The aim was to find the strain along [001] under uniaxial stress that brings the volume per atom of GaInN2 (Cm) to 13.157 Å³, within a tolerance of 0.020 Å³, on the basis of PBEsol calculations carried out in VASP 6.6.1. Runs can be carried out only at -3, -1.5, 0, +1.5 and +3 %, with no intermediate settings.

We began at +1.5 %, which yields 13.374 Å³. With the current value too high, the choice of the next setting follows from the fact that stretching a crystal usually gives it more volume. Accordingly, 0 % is calculated next and yields 13.268 Å³. A straight line through the last two runs reaches the target at about -1.6 %. The nearest available setting is -1.5 %, which gives 13.168 Å³. The result lies close enough to 13.157 Å³ to fall within the tolerance, and no further runs are needed.